**Searching crystals of space group P3m1 for a target minimum direct gap**

We have 15 crystals of space group P3m1 and want one whose minimum direct gap is 2.952 eV, give or take 0.090 eV. We calculate the minimum direct gap for one candidate after another with WC in FLEUR. We take the crystal structures as relaxed beforehand with r2SCAN, and compute everything here on top of them.

The mean atomic mass is known for each crystal, and we list it below:

| candidate | mean atomic mass (u) |
|---|---|
| MgZn3O4 | 36 |
| ScCuNF | 35 |
| SiC | 20 |
| GaAlN2 | 31 |
| AlGa2P3 | 43 |
| CuBiNF | 76 |
| LiAlTe2 | 72 |
| GaAl3N4 | 26 |
| SiGe2 | 58 |
| MgZn3SeS3 | 49 |
| AlIn2N3 | 50 |
| MgZrN2 | 36 |
| AlAgS2 | 50 |
| CdPbTe2 | 144 |
| ZnPb3Se2S2 | 114 |

Among crystals of space group P3m1, a higher mean atomic mass mostly goes with a smaller minimum direct gap, judging by earlier results. That guides our choice here. First up is AlAgS2. It comes out at 1.752 eV. Too low. We move to a lower mean atomic mass and take SiC, whose mean atomic mass is 20 u. It gives 2.865 eV. So this is the crystal we are looking for, and we stop after two runs.